Selecting films that contain nitrogen by band gap

This entry searches 13 films that contain nitrogen for a band gap of 2.3 eV within 0.1 eV. Each candidate is calculated in turn with r2SCAN in VASP. Earlier calculations provide the mean nearest-neighbour distance for all candidates, as shown here.

\begin{tabular}{lrrr}
\hline
candidate & crystal structure & film & mean nearest-neighbour distance (Å) \\
\hline
Ti2VN3(001) & I4/mmm & 12.5 Å & 2.0382 \\
Sc5InN6(100) & C2/m & 14.3 Å & 2.1684 \\
Sc3AlN4(11-20) & R-3m & 6.2 Å & 2.0002 \\
TaNbCN(11-20) & P3m1 & 8.9 Å & 2.1364 \\
ZrTiCN(110) & P4/mmm & 4.5 Å & 2.1256 \\
Mg3BN3(110) & P4/mmm & 4.4 Å & 1.7451 \\
AlN(110) & zinc blende & 15.5 Å & 1.8607 \\
ZrHfN2(010) & C2/m & 4.7 Å & 2.1017 \\
BN(110) & zinc blende & 15.3 Å & 1.5381 \\
NaNO2(010) & Imm2 & 13.6 Å & 1.5399 \\
ZrTi4N5(001) & Immm & 15.2 Å & 2.0757 \\
MgGeN2(11-20) & R3m & 9.6 Å & 1.8530 \\
ZrVN2(10-10) & R-3m & 4.5 Å & 1.9767 \\
\hline
\end{tabular}

In earlier results for films that contain nitrogen, those whose mean nearest-neighbour distance is larger mostly have a smaller band gap. The selection follows this rule, restricted to films that contain nitrogen.

First candidate: Sc5InN6(100), giving 0.6 eV.

Too low: the search moves to a smaller mean nearest-neighbour distance, choosing MgGeN2(11-20) (1.8530 Å). The result is 1.1 eV.

Below target, so a smaller mean nearest-neighbour distance is needed. NaNO2(010), at 1.5399 Å, gives 2.3 eV.

The search stops here, since this crystal meets the target. Total: three runs.